The task is to find a thickness of a film with (311) faces for Ir (fcc). At that thickness of a film with (311) faces, the density of states near the Fermi level should be 1.23 states/eV per atom, within 0.02 states/eV per atom. Calculations with r2SCAN in VASP answer this. The settings at which a calculation may be performed are restricted to 3.5, 6.9, 10.4 and 13.9 Å.

The first run is at 3.5 Å. It gives 1.52 states/eV per atom. The first run used a setting at one end of the range. Its result was too high. Only settings on one side remain. The next run uses 10.4 Å. It gives 1.09 states/eV per atom. The results at 3.5 Å and 10.4 Å bracket the target. A run at 6.9 Å lies in between. It gives 1.22 states/eV per atom. This result is within the tolerance. In total the search used three runs.

The table shows each run in turn. The first row is the first run made.

```
thickness (Å)	DOS within 0.2 eV of the Fermi level (states/eV per atom)
3.5	1.52
10.4	1.09
6.9	1.22
```